We search for the strain along [0001] under uniaxial stress that brings the mean nearest-neighbour distance of B2SbAs (R3m) to 2.129 Å. The tolerance is 0.001 Å. All runs use MACE-MPA-0 in MACE. Runs are possible only at -0.75, 0, +0.75 and +1.5 %.

First run: at 0 %, the value is 2.133 Å. So far the result is too high. Since stretching a crystal usually moves its atoms apart, the next run uses −0.75 %. The result is 2.129 Å. This is close enough to the target of 2.129 Å. The search is complete.